Dependence of the ionisation energy of Hf3TeSe5 (single layer) on share of Se replaced by S

We determine the share of Se replaced by S at which the ionisation energy of Hf3TeSe5 (single layer) reaches 6.49 eV, within 0.02 eV, using PBE0@PBE calculations in GPAW. The crystal structures had been relaxed with PBE before these calculations. Calculations are available only at 0, 20, 60, 80 and 100 %.

Starting at 0 %, we obtain 6.06 eV.
Because the first run, at the end of the range, produced a value below the target, the search continued on the only side left. The run at 60 % gave 6.45 eV.
We continue in the same direction to 80 %, since the previous step did not go far enough. This gives 6.55 eV.
Between 60 % and 80 %, two adjacent settings, the result passes through 6.49 eV without either run falling within the tolerance. The search thus ends without a match. The nearest result, 6.45 eV, belongs to 60 %, and interpolation places the target at about 68 %.